This section seeks, among 10 films with (11-20) faces, a crystal whose electron affinity equals 2.8 eV to within 0.1 eV, with each candidate calculated in turn using PBE as implemented in VASP 6.6.1. Before these calculations were carried out, the crystal structures had been relaxed with a different method, PBEsol.

The table below gives the band gap of the candidates, taken from earlier calculations.

```
candidate        crystal structure                    film  band gap (eV)
TiSiGeC(11-20)                P3m1                   5.4 Å           0.52
HgCdTe2(11-20)                   –  9 Å, Te at the surface           0.98
ZnS(11-20)                wurtzite                   7.6 Å           2.80
Si7C(11-20)                   P3m1                   9.1 Å           0.46
Sc2O3(11-20)                   R3m                  10.2 Å           3.73
SnPbTeSe(11-20)                R3m                   8.8 Å           0.75
MgZn2O3(11-20)                P3m1                   9.7 Å           1.64
BN(11-20)                 wurtzite                   6.4 Å           3.61
LiGaO2(11-20)                 R-3m                   8.7 Å           2.63
Sr2PH(11-20)                  P3m1                   6.6 Å           1.06
```

Earlier results for films with (11-20) faces show that those with a larger band gap mostly have a smaller electron affinity, and this trend guides the choice of candidates. The search opens with ZnS(11-20), for which the electron affinity comes to 3.4 eV. Since this is too high, a crystal with a larger band gap is taken next: BN(11-20), with a band gap of 3.61 eV, which gives 2.9 eV. The search therefore ends with this crystal, which matches the target of 2.8 eV after two runs.